**Required biaxial strain in the (0001) plane for a given volume per atom of TaNb3V2N6 (P3m1)**

I want to know at what biaxial strain in the (0001) plane the volume per atom of TaNb3V2N6 (P3m1) comes to 10.35 Å³, within 0.02 Å³, and I determine this from MACE-MPA-0 calculations run in MACE. Only the following settings can be run: -0.75, 0, +0.75 and +1.5 %.

A first calculation at 0 % yields 10.25 Å³. Status: the value is too low. From physics, stretching a crystal usually gives it more volume. I therefore ran +0.75 % next, which returned 10.36 Å³. That meets the target within tolerance. I ended the search after two runs. An interpolation between the runs puts the exact value of 10.35 Å³ at about +0.682 %.